The question here is which of 11 crystals of two elements has a minimum direct gap of 2.439 eV, within 0.100 eV. The minimum direct gap was calculated with LDA in CP2K, for one candidate at a time.

From earlier calculations, the volume per atom of each candidate is known. We list these values here.

| candidate | structure | volume per atom (Å³) |
|---|---|---|
| Si7Sn | P-43m | 20.99 |
| SiGe2 | Imm2 | 20.99 |
| SiGe3 | Cm | 21.20 |
| CdAs2 | I4_122 | 24.06 |
| SiGe | wurtzite | 20.57 |
| MgCl2 | R-3m | 20.93 |
| MgS2 | Pa-3 | 18.33 |
| Si11Ge | P3m1 | 19.73 |
| MgS | NiAs type | 17.35 |
| SiGe | zinc blende | 20.59 |
| Sb2Se3 | Pnma | 26.14 |

Among crystals of two elements, a larger volume per atom mostly goes with a smaller minimum direct gap, according to earlier results. This guides which candidate to try next. A first calculation for SiGe3 gives 0.639 eV. This is too low, so the next candidate should have a smaller volume per atom. We chose MgS, with a volume per atom of 17.35 Å³, which gives 3.327 eV. A linear estimate from the last two results places the target near a volume per atom of 18.62 Å³. The closest remaining candidate is MgS2, at 18.33 Å³, which gives 2.395 eV. That matches the target of 2.439 eV, so this is the crystal sought, found after three runs.